A search of crystals that contain indium for a specified shear modulus

From 13 crystals that contain indium, a crystal is to be identified whose shear modulus is 95.3 GPa, within 3.0 GPa. The shear modulus is obtained one candidate at a time from r2SCAN calculations in the unnamed plane-wave code.

Earlier calculations give the following values of formation energy for the candidates.

```
candidate	structure	formation energy (eV/atom)
MgAlInO4	R3m	-2.6665
GaIn5P6	P31m	-0.3881
AlInBiAs	Pm	-0.2110
ScAlGaInO6	R3	-2.6965
In2TeSe	P4/mmm	-0.4454
Y2Sc3InN6	C2/m	-1.6940
GaIn3SbP3	R3m	-0.3041
GaInAg2S4	I-4	-0.6243
AlIn3Sb3P	R3m	-0.2595
Ga2InSbAs2	P3m1	-0.2736
Ti2InNi2P	R3m	-0.6184
Al2GaIn3N6	P31m	-0.5908
Ti2InGe	P6_3/mmc	-0.2877
```

Among crystals that contain indium, the shear modulus has in earlier results mostly fallen as the formation energy rises, and the search is guided accordingly.

For GaIn5P6, the first candidate, the calculation gives 36.8 GPa. As the value falls short of the target, the next candidate should have a lower formation energy. This is MgAlInO4, at -2.6665 eV/atom, which gives 73.6 GPa. The value is too low. Taking ScAlGaInO6 next, whose formation energy is -2.6965 eV/atom and thus lower, gives 96.8 GPa. The result matches the target of 95.3 GPa within the tolerance, so this crystal is the one looked for, found after three runs.